**Finding the share of Li replaced by Na that gives LiLuRhSb (F-43m) a chosen volume per atom**

Which share of Li replaced by Na gives LiLuRhSb (F-43m) a volume per atom of 17.5 Å³, within 0.1 Å³? To find out, we calculate the volume per atom with PBEsol in the unnamed plane-wave code at several settings. We can carry out runs at 0, 33.3, 66.7 and 100 % and at no other settings.

The search opens with a run at 0 %, which gives 17.0 Å³.

An extreme setting was used first, and it produced a value below what we want. The search can only go one way from there. The next run, with 33.3 %, gives 17.5 Å³.

This is within the tolerance, and the search ends here after two runs.